## The biaxial strain in the (001) plane needed for a set volume per atom of Sn (I4_1/amd)

For Sn (I4_1/amd), find the biaxial strain in the (001) plane that gives a volume per atom of 28.98 Å³, within 0.07 Å³. Method PET-OMat-S, program UPET. Choice of setting is restricted to -1, 0, +1 and +2 %.

Beginning at 0 %: 28.48 Å³. Value too low. Because stretching a crystal usually gives it more volume, the search moves to +2 %. Result: 29.43 Å³. The last two points, joined by a straight line, give about +1.1 %. Closest available is +1 %, giving 28.96 Å³. This is within tolerance, and the search ends after three runs.

The runs are collected in the table below, earliest first.

| strain (%) | volume per atom (Å³) |
|---|---|
| 0 | 28.48 |
| 2 | 29.43 |
| 1 | 28.96 |